# Dependence of the density of FeCo2Te4 (C2/m) on pressure

The question addressed here is at which pressure the density of FeCo2Te4 (C2/m) comes to 8.626 g/cm³ within 0.050 g/cm³. Calculations with MACE-MPA-0 in MACE provide the answer. Runs can be carried out at 0, 2.5, 5 and 10 GPa, and at no other setting.

The opening run is made at 0 GPa and gives 8.049 g/cm³. Physical reasoning fixes the next step. The present value is too low, and pressure raises the density, so the search continues with 5 GPa, giving 8.639 g/cm³. The result therefore matches the target of 8.626 g/cm³ within the tolerance, and no further runs are needed. Interpolation between the runs places a value of exactly 8.626 g/cm³ at about 4.89 GPa.